There are 8 single layers to choose from. The target is an effective hole mass of 1.6 mₑ, with a tolerance of 0.1 mₑ. The candidates are calculated one after another with PBEsol in FLEUR MaX-R8.1. Earlier calculations provide the band gap of all candidates. These values are listed below.

| candidate | band gap (eV) |
|---|---|
| W2Se3S | 1.7 |
| Mo2Se3S | 1.6 |
| SnS | 1.3 |
| GaN | 2.4 |
| Sn2Se3S | 0.8 |
| PbBi2Te4 | 1.0 |
| CaHBr | 4.1 |
| SnO2 | 2.7 |

The choice of candidate follows earlier results. For single layers, the band gap and the effective hole mass mostly rise together. The first candidate is W2Se3S. Its effective hole mass comes out as 0.4 mₑ. This result is too low. So the next candidate should have a larger band gap. I chose GaN, with a band gap of 2.4 eV. It gives 1.2 mₑ. Following a linear estimate, the target should lie at a band gap of about 2.8 eV. No remaining crystal is closer to this than SnO2, at 2.7 eV. Its result is 3.6 mₑ. After three runs, no matching crystal was found. The search rule and the earlier results set the expected band gap between 2.4 eV and 2.7 eV. However, no untried candidate has a band gap in this interval. The nearest result belongs to GaN, with a value of 1.2 mₑ.